We sought the biaxial strain in the (11-20) plane at which the minimum optical phonon frequency of HfSiC2 (P3m1) reaches 30.57 cm⁻¹, within 0.40 cm⁻¹, using PBE calculations in VASP. Runs are available at -1.5, -1, -0.5 and 0 % and at no other settings.

The initial setting of -1 % results in 28.00 cm⁻¹.

As the result lies below the target and one point alone does not show which way to proceed, we tried -1.5 % next, obtaining 24.94 cm⁻¹.

A linear estimate based on the last two points places the target near -0.58 %. We therefore ran at -0.5 %, the closest setting available, and obtained 30.85 cm⁻¹.

This meets the target within the tolerance, and the search is therefore complete.